At which share of O replaced by N does the maximum atomic spin moment of CaRhO3 (Cmcm) come to 0.54 μB, within 0.01 μB? I tried to answer this with r2SCAN calculations in VASP. Only the following settings could be computed: 0, 5.56, 8.33 and 16.67 %.

My first run, at 0 %, gives 0.58 μB. At the edge of the available range, the first setting gives a value above the target. The search is thus restricted to one side. Setting 5.56 % is tried next and yields 0.54 μB. Since this is within the tolerance, there was no need for another run.